Candidates: 9 crystals of the CsCl type. Wanted: a linear thermal expansion coefficient at 300 K of 12.4 ×10⁻⁶/K, tolerance 0.2 ×10⁻⁶/K. The linear thermal expansion coefficient at 300 K is computed candidate by candidate with LDA in Quantum ESPRESSO 7.5.

For each candidate, the shear modulus is already known from earlier calculations. The values are:

| candidate | shear modulus (GPa) |
|---|---|
| CaTl | 21.93 |
| MnSi | 128.30 |
| AlNi | 82.15 |
| AlCo | 126.21 |
| YMg | 22.19 |
| FeSi | 130.63 |
| AlRh | 103.70 |
| YHg | 26.33 |
| LaTl | 15.03 |

Known trend for crystals of the CsCl type: as shear modulus rises, linear thermal expansion coefficient at 300 K mostly falls. The choice of candidates follows this.

The search starts with CaTl, which gives 18.9 ×10⁻⁶/K.

The result is above the target. AlCo has a higher shear modulus (126.21 GPa) and is tried next. It gives 8.7 ×10⁻⁶/K.

Linear estimate: shear modulus about 88.38 GPa. Closest left: AlNi, at 82.15 GPa. Value: 11.5 ×10⁻⁶/K.

That is too low. Next comes a crystal with a lower shear modulus: YHg, at 26.33 GPa. It gives 12.5 ×10⁻⁶/K.

This crystal fits. The search is complete after four runs.